**The pressure that gives Ru (hcp) a chosen mean nearest-neighbour distance**

The task is to find a pressure for Ru (hcp). At that pressure, the mean nearest-neighbour distance should be 2.6532 Å, within 0.0010 Å. Calculations with PET-OMat-S in UPET answer this. The settings at which a calculation may be performed are restricted to 0, 2, 4 and 8 GPa.

The first result is 2.6369 Å. It comes from the run at 8 GPa. So far the result was too low. It is known that pressure usually brings the atoms closer together. That pointed to 4 GPa as the next setting. The run gave 2.6474 Å. The last two runs give a straight line. That line hits the target at roughly 1.8 GPa. So the next run is at 2 GPa. It yields 2.6531 Å. This is within the tolerance. The search ends here.